Using VASP with PBE, several runs were made to find the biaxial strain in the (001) plane at which KLaTi2O6 (Amm2) has a strain normal to the plane of -0.463 %, allowing a difference of 0.100 %. Only a fixed set of settings is available for the runs, namely -1.5, -0.75, +0.75 and +1.5 %.

A first run is made at +1.5 %, and it gives -0.979 %. Because a crystal that is stretched in a plane usually gets thinner across it, and the value at this point is too low, it makes sense to move to -0.75 %. This run gave 0.549 %.

The last two results suggest, using a straight line, that the target lies at about +0.74 %. The run at +0.75 %, the nearest available setting, gives -0.492 %. Since this lies within the tolerance, no further runs are needed.

Below, the runs are shown together in one table, in the same order as they were carried out.

```
strain (%),normal strain (%)
1.5,-0.979
-0.75,0.549
0.75,-0.492
```